We seek the biaxial strain in the (100) plane at which NbRu3O8 (Cmmm) has an in-plane stress of −6.41 GPa, within 1.00 GPa. The calculations use PBE in VASP. Only the following settings can be computed: -2, -1, +1 and +2 %.

At −2 %, the first run yields −12.54 GPa. The value so far is too low. We know that more stretching needs more tensile stress. The next setting is therefore +1 %. It gives 4.85 GPa. A straight line through the last two runs reaches the target at about −0.9 %. The nearest available setting is −1 %. It gives −5.79 GPa. The target of −6.41 GPa is met within the tolerance. The search stops here.